**Determination of the biaxial strain in the (001) plane at which HfO2 (P2_1/c) attains a specified minimum direct gap**

The aim is a minimum direct gap of 4.086 eV (tolerance 0.010 eV) for HfO2 (P2_1/c), to be reached by adjusting the biaxial strain in the (001) plane. All runs are carried out with Quantum ESPRESSO 7.5 at the PBE level. Only the settings -2, -1, 0, +1 and +2 % can be used for runs.

The search is begun at 0 %, where 4.186 eV is found. Too high a value is obtained, and with one run alone the direction cannot be judged. A second run at -2 % gives 4.326 eV.

From a straight line through the two latest points, the target is expected at about +1.4 %. A run at +1 %, the nearest possible setting, gives 4.138 eV. A linear estimate from the last two results places the target near +1.8 %. The closest setting available is +2 %, which yields 4.090 eV. The target of 4.086 eV is thus reached within the tolerance, and the search ends here.

The following table lists every run mentioned in the preceding text, in the sequence in which the runs were made.

| strain (%) | minimum direct gap (eV) |
|---|---|
| 0 | 4.186 |
| -2 | 4.326 |
| 1 | 4.138 |
| 2 | 4.090 |